Tuning the volume per atom of Si2N2O (Cmc2_1) by share of Si replaced by Ge

The share of Si replaced by Ge is sought at which the volume per atom of Si2N2O (Cmc2_1) comes to 13.8 Å³, to within 0.1 Å³. Runs use r2SCAN with the unnamed plane-wave code. The entries for this crystal cover 0, 25, 50, 75 and 100 % and no other settings.

The first run, at 75 %, gives 13.3 Å³. The value lies below the target, and a probe at 25 % follows to find the direction. It returns 12.3 Å³. A linear estimate through the last two points gives about 100 %, so the next run is at 100 %. It yields 13.8 Å³. This is within the tolerance of the target, and the search ends after three runs.

Below is a list of all runs, in the order in which they were made.

```
share replaced (%)  volume per atom (Å³)
75                                  13.3
25                                  12.3
100                                 13.8
```